Looking through crystals of space group I-4 for a set value of band gap

We are looking for a crystal with a band gap of 0.8 eV, give or take 0.1 eV, among 10 crystals of space group I-4. Each candidate is calculated in turn with LDA, using GPAW 26.7.0. The geometries used here come from an earlier relaxation with PBEsol. The mean atomic mass is available for all the candidates, as follows.

| candidate | mean atomic mass (u) |
|---|---|
| NaAgRe2O8 | 52.6 |
| Li3AgH8N4 | 12.0 |
| Ga2HgS4 | 66.9 |
| Cd5Te4Se | 115.1 |
| Hg5Te4Se | 159.2 |
| GaInCdTe4 | 115.3 |
| Zn5Te4Se | 91.6 |
| HgAl2Se4 | 81.5 |
| Li2AlGaTe4 | 77.6 |
| MgAg2SiTe4 | 97.3 |

For crystals of space group I-4, earlier data show a smaller band gap mostly accompanying a higher mean atomic mass. That trend informs which candidate comes next.

Starting with Cd5Te4Se: 0.4 eV. The value falls short, so we pick Zn5Te4Se, with a lower mean atomic mass of 91.6 u. Result: 1.1 eV. Linear estimate from the last two results: a mean atomic mass of about 101.7 u. The closest remaining candidate is MgAg2SiTe4, at 97.3 u, which gives 0.7 eV. This crystal is the one sought, and the search ends.